### Searching over the pressure for a chosen basal-plane lattice thermal conductivity at 300 K of LaAlO3 (R-3c)

Using PET-OMAD-S in UPET, I searched for the pressure at which LaAlO3 (R-3c) has a basal-plane lattice thermal conductivity at 300 K of 5.69 W/(m K), within 0.05 W/(m K). As for the grid, it covers 0, 1.5, 3 and 4.5 GPa and nothing in between, since no other settings could be run.

Starting at 4.5 GPa, the result is 6.71 W/(m K). With the first run at the end of the range already too high, the search could only move one way. Running 3 GPa gave 6.39 W/(m K).

A straight line through the last two runs reaches the target at about −0.3 GPa. The nearest available setting is 0 GPa, which gives 5.71 W/(m K). Close enough: the result is within tolerance, and three runs were needed in total.